**Finding a given formation energy among crystals that contain titanium**

The question is which of 11 crystals that contain titanium has a formation energy of -0.4239 eV/atom, within 0.1000 eV/atom. The formation energy is calculated with PBEsol in VASP 6.6.1, one candidate at a time. Below is the mean atomic mass of each candidate, which is already known.

```
candidate,structure,mean atomic mass (u)
Ti4MoC2N3,R3m,35.35
SrCaTi2O6,R3m,31.94
HfTi2VO8,P-4m2,37.76
ZrTiNb2N4,R3m,47.62
ZrHfTi6Si8,Cmmm,48.85
Ti2Ag2SiGe,Pmn2_1,68.70
Li2TiAu,P4/mmm,64.68
TiCo,CsCl type,53.40
TiIrSi,Pnma,89.39
TiNi3,Cu3Au type,55.99
LaScTiBiO6,R3,53.67
```

Earlier results for crystals that contain titanium show that those with a higher mean atomic mass mostly have a higher formation energy. I used this to choose the candidates.

The search begins with Li2TiAu, whose formation energy is 0.0155 eV/atom.

Since the value is too high, the next choice is TiNi3, whose mean atomic mass is lower at 55.99 u. The result is -0.4968 eV/atom.

This is the crystal in question. The search is finished after two runs.